The biaxial strain in the (111) plane at which the volume per atom of GeFe2O4 (spinel) reaches 10.83 Å³, within 0.02 Å³, is sought by calculations with PET-OMat-S in UPET 0.3.1. Runs are possible only at the following settings: -3, -2, -1 and 0 %.

A value of 10.95 Å³ results from the initial run at -1 %.

Because stretching a crystal usually gives it more volume, and the value so far is too high, the search was moved to -3 %. A value of 10.71 Å³ was found.

A straight line through the last two runs reaches the target at about -2.0 %. The nearest available setting, -2 %, gives 10.83 Å³.

This lies within the tolerance of the target, and the search is stopped here.